Which of the crystals of space group Amm2 that contain germanium has the wanted density

The question is which of 11 crystals of space group Amm2 that contain germanium has a density of 9.6 g/cm³, within 0.2 g/cm³. I calculate the density with PBE in VASP, one candidate at a time.

I start from the known mean atomic mass of the candidates, listed here.

| candidate | mean atomic mass (u) |
|---|---|
| Ni2Pd4Ge3 | 84.6 |
| GePb4C3 | 117.2 |
| ScNbGe2O6 | 37.9 |
| Mn3Ru3Ge2 | 76.7 |
| Mo2SiGe3 | 73.0 |
| Si4GeC3 | 27.6 |
| SiGe4Sn3 | 84.3 |
| Ti2TaNi3Ge3 | 74.5 |
| Pd5IrSi2Ge | 94.8 |
| GeSnO3 | 47.9 |
| Ta2SiGe3 | 101.3 |

Among crystals of space group Amm2 that contain germanium, a higher mean atomic mass mostly goes with a higher density, according to earlier results. That guides which candidate I try.

First comes Si4GeC3. Its density is 3.6 g/cm³.

Since the result lies below the target, I pick Pd5IrSi2Ge, whose mean atomic mass is higher at 94.8 u. It gives 10.6 g/cm³.

From the last two results, a straight line gives about 85.2 u for the mean atomic mass. I take Ni2Pd4Ge3 (84.6 u), the nearest candidate left, and get 9.7 g/cm³.

This meets the target 9.6 g/cm³ within the tolerance, and the search ends with this crystal.